The strain normal to the plane of LiAg2 (cubic Laves) depends on the biaxial strain in the (001) plane. We look for the setting that gives 1.22 %, within 0.20 %. Each run uses PBE in VASP. We can run the calculation only at -2, -1, +1 and +2 %.

We begin with -2 %. This gives 2.40 %.

Here a crystal that is stretched in a plane usually gets thinner across it. Our result is too high, so -1 % is the sensible next step. It yields 1.23 %.

This meets the target of 1.22 %. The search ends.